### Which of the crystals that contain barium had the wanted minimum direct gap

We looked among 10 crystals that contain barium for one whose minimum direct gap came to 1.604 eV, within 0.100 eV, calculating one candidate after another with TASK in GPAW 26.7.0. All crystal structures had been relaxed beforehand using HSE06. The known mean atomic mass of the candidates is shown in the following table.

```
candidate	structure	mean atomic mass (u)
Ba4BiPO	I4mm	115.04
BaMoO4	I4_1/a	49.55
Ba2SnO4	I4/mmm	65.34
Ba2TaAsO6	Fm-3m	62.65
Ba3Se2S	Immm	100.33
Ba5TeSe4	I4/m	113.01
BaSrSnO4	Cmc2_1	58.24
Ba4BiPSe	I4mm	124.03
BaCu2O2	I4_1/amd	59.28
BaZrN2	P4/nmm	64.14
```

Among crystals that contain barium, a higher mean atomic mass had mostly gone together with a smaller minimum direct gap in earlier results. The search made use of this.

The first candidate was Ba3Se2S, with a minimum direct gap of 3.637 eV. That was too high, so the next candidate had a higher mean atomic mass: Ba4BiPO, with 115.04 u. It gave 1.635 eV. That was close enough to 1.604 eV, so this crystal was the one the search had been looking for. It took two runs.